Which of 11 crystals that contain cobalt has a longitudinal speed of sound of 5.00 km/s, within 0.05 km/s? The longitudinal speed of sound is calculated one candidate at a time with PET-OMat-S in UPET.

The volume per atom of each candidate is known from earlier calculations:

```
candidate,volume per atom (Å³)
Al2Co5Cu (P3m1),11.8
CoNiPt (I4mm),12.6
CoNi2Pt3 (P4/mmm),13.4
MnCo (CsCl type),11.6
CoRhRu2 (Pmm2),13.1
MnFe6Co (P4/mmm),11.3
CoPdGe2 (P2_1/c),14.8
Co2NiCu (P-6m2),11.1
Co7W (Fm-3m),11.3
LaZnCo2Ni2 (Ama2),14.9
Fe3Co4Ni2Ge3 (P-3m1),11.8
```

Earlier results for crystals that contain cobalt show that those with a larger volume per atom mostly have a lower longitudinal speed of sound. This guides the choice. We start with LaZnCo2Ni2, which gives 4.68 km/s. Too low. Next is CoPdGe2, whose volume per atom is smaller at 14.8 Å³. The result is 4.98 km/s. This crystal matches the target. No further candidates are needed.